This entry documents a search for the pressure at which In3Sb2P (I4/mmm) attains a lattice parameter a of 4.1108 Å (tolerance 0.0030 Å), using PET-MAD-S 1.6 in UPET 0.3.1. Results exist for the settings 0, 1, 2 and 3 GPa only. Intermediate settings were not computed.

The search begins at 0 GPa, where the result is 4.1741 Å. As pressure usually shortens the lattice parameters, and the value obtained so far was too high, the search continued with 1 GPa. The result was 4.1512 Å.

A straight line through the last two runs reaches the target at about 2.8 GPa. The nearest available setting is 3 GPa, which gives 4.1099 Å. As the result falls within the tolerance, the search is complete.